The search covers 11 crystals of four elements and looks for an effective electron mass of 0.704 mₑ within 0.020 mₑ. Each candidate is calculated in turn with PBE in Quantum ESPRESSO.

The band gap of every candidate is known from earlier calculations and is listed below.

| candidate | structure | band gap (eV) |
|---|---|---|
| Ba2ZrSnO6 | Fm-3m | 3.7 |
| Sr2ZrHfO6 | P2_1/c | 3.9 |
| CuSbSO | R3m | 0.6 |
| ScZnInO4 | R3m | 1.8 |
| LaScCu2O4 | C2/m | 2.3 |
| Y2TaBiO7 | Imma | 2.2 |
| Sr2ZrSnO6 | I4/m | 3.9 |
| CaZnCdS3 | P3m1 | 1.5 |
| LaYTa2O8 | P2 | 4.0 |
| SrCaZr2O6 | P4/mmm | 3.3 |
| Al2GaIn3N6 | P3m1 | 0.4 |

For crystals of four elements, the effective electron mass is mostly larger where the band gap is larger, according to earlier results. The next candidate is chosen on this basis.

First, SrCaZr2O6 is calculated. Its effective electron mass is 0.519 mₑ. The result lies below the target, so the search moves to a larger band gap. Sr2ZrHfO6, at 3.9 eV, gives 0.702 mₑ. The search stops here, since this crystal matches 0.704 mₑ.